This section searches 11 crystals with the cubic perovskite structure for an electronic permittivity of 2.82, within 0.20. Calculations are done individually with the unnamed code, using PBEsol.

Values of minimum direct gap for each candidate, from earlier calculations, are listed below.

```
candidate  minimum direct gap (eV)
RbCdF3                        4.66
CsBaI3                        3.68
SrSiO3                        3.68
RbMgF3                        7.31
BaZrO3                        3.36
CsTaO3                        1.82
CsCdF3                        4.42
NaMgF3                        6.45
HfSnO3                        1.69
CsZnF3                        4.36
CsCaF3                        7.11
```

Earlier results for crystals with the cubic perovskite structure show that those with a larger minimum direct gap mostly have a lower electronic permittivity. This guides the choice of candidates.

1. Starting with CsTaO3, the result is 6.35.
2. The result exceeds the target. The next candidate has a larger minimum direct gap: CsCdF3 (4.42 eV), which gives 2.71.

With this result the target of 2.82 is met. This is the crystal sought.